Finding the pressure that gives PbSe (rock salt) its wanted density

Calculations with PBE in the unnamed code tell us at which pressure the density of PbSe (rock salt) equals 7.5 g/cm³ within 0.1 g/cm³. The available runs use -2, -1, 0, 1.8, 4.2, 18, 22.5 and 45 GPa, and nothing lies in between.

We start at 0 GPa and obtain 7.9 g/cm³. At this point the value is too high. The next run uses -1 GPa, because pressure raises the density, and it gives 7.7 g/cm³. A linear estimate from the last two runs puts the target near -2.0 GPa. We run the nearest available setting, -2 GPa, and obtain 7.5 g/cm³. The result falls within the tolerance, which completes the search.